The search covers 11 crystals of space group I-4m2, looking for a transverse speed of sound of 3.74 km/s within 0.09 km/s, and each candidate is calculated individually with PBEsol in VASP.

From earlier calculations, the volume per atom of each candidate is already known:

```
candidate  volume per atom (Å³)
AlIn2AsP2                  24.4
Cd3Se2S                    27.0
SrTaNiAs2                  20.1
Al5As2P3                   21.4
MgHg2SeS2                  25.5
Zn2HgSe2S                  23.3
MgHg2S3                    24.4
YTaSiGeO8                  11.4
ZnCd2S3                    22.8
Cd2HgSe3                   28.5
AlGa2P3                    20.2
```

Since earlier results for crystals of space group I-4m2 show that a larger volume per atom mostly comes with a lower transverse speed of sound, that relation is used to decide which candidate to try.

Starting with Cd2HgSe3, the calculation gives 1.52 km/s. Being too low, this calls for a candidate with a volume per atom that is smaller. SrTaNiAs2, at 20.1 Å³, gives 1.88 km/s. As the result lies below the target, the search continues with YTaSiGeO8, where the volume per atom is smaller at 11.4 Å³, and obtains 3.80 km/s. YTaSiGeO8 meets the target with 3.80 km/s, after three runs.